Calculations with SevenNet-0 in SevenNet 0.13.0 are carried out on 10 point defects in crystals that contain titanium, one at a time, to find one with a defect formation energy of 1.876 eV, within 0.200 eV. The maximum shift of a host atom of each candidate is known from earlier calculations and is listed below.

| candidate | crystal structure | defect | max. shift of a host atom (Å) |
|---|---|---|---|
| TiAl2 | I4_1/amd | Ti vacancy, cell of 23 atoms | 0.1 |
| Ti2NbSi2 | P4/mbm | Nb-on-Ti antisite, cell of 30 atoms | 0.0 |
| BaTi2As2O | P4/mmm | As-on-Ti antisite, cell of 24 atoms | 0.2 |
| TiSb2 | I4/mcm | Ti vacancy, cell of 23 atoms | 0.1 |
| ZrHfTi2O8 | I-4 | O vacancy (site 2 of 2), cell of 23 atoms | 0.2 |
| TiZnO3 | R-3 | O vacancy, cell of 39 atoms | 0.7 |
| BaCaTi2O6 | Amm2 | Ti vacancy, cell of 29 atoms | 1.5 |
| ZrTi2N3 | P-3m1 | B interstitial, cell of 25 atoms | 0.4 |
| ZrTi3N4 | Pm-3m | Ti vacancy, cell of 31 atoms | 0.1 |
| SrTiO3 | I4/mcm | O vacancy (6-fold site), cell of 39 atoms | 0.1 |

Earlier results for point defects in crystals that contain titanium show that those with a larger maximum shift of a host atom mostly have a higher defect formation energy. This relation is used to guide the choice of candidates.

The first calculation is carried out for the B interstitial in ZrTi2N3 and yields a defect formation energy of 2.941 eV. Since the result exceeds the target, the next candidate should have a smaller maximum shift of a host atom. The As-on-Ti antisite in BaTi2As2O, at 0.2 Å, is selected and yields 3.208 eV. The outcome for the As-on-Ti antisite in BaTi2As2O runs against the rule of thumb, as it moves away from the target. The maximum shift of a host atom is therefore not a complete guide, and further candidates are considered. Being above the target, this result points to a crystal with a smaller maximum shift of a host atom. The Ti vacancy in TiAl2, whose maximum shift of a host atom is 0.1 Å, gives 1.802 eV. With this result the search is complete after three runs. The crystal matches 1.876 eV within the tolerance.